# The basal-plane product of resistivity and mean free path across crystals that contain cobalt and the choice of a candidate

Which of 11 crystals that contain cobalt has a basal-plane product of resistivity and mean free path of 14.61 ×10⁻¹⁶ Ω m², to within 0.40 ×10⁻¹⁶ Ω m²? To answer this, the basal-plane product of resistivity and mean free path is calculated candidate by candidate with PBE, using VASP 6.6.1.

Values of the volume per atom from earlier calculations are available for all candidates and are listed below.

```
candidate  structure  volume per atom (Å³)
Co3NiRu         I4mm                 11.72
In3CoCu         P3m1                 18.79
TiCoNiAg        P4mm                 13.64
Co2Ir         I4/mmm                 12.20
TiGaCoNi        P4mm                 12.88
CoIr           P-3m1                 13.02
Al3Co         P4/mmm                 14.19
Co3Pd          P-6m2                 12.17
CoNi2Pt         R-3m                 12.40
CoIr          P4/mmm                 12.61
Al3CoCu         P3m1                 14.25
```

In earlier results for crystals that contain cobalt, those with a larger volume per atom have mostly shown a larger basal-plane product of resistivity and mean free path too, and the selection of candidates relies on this. The search starts with CoIr (P-3m1), whose basal-plane product of resistivity and mean free path is calculated to be 4.71 ×10⁻¹⁶ Ω m². To raise the value toward the target, a crystal with a larger volume per atom is chosen next: Al3CoCu, at 14.25 Å³, which gives 13.22 ×10⁻¹⁶ Ω m². Since the result lies below the target, we turn to a crystal with a larger volume per atom, namely In3CoCu at 18.79 Å³. It gives 14.64 ×10⁻¹⁶ Ω m². The crystal therefore matches the target within the tolerance and is the one the search was looking for.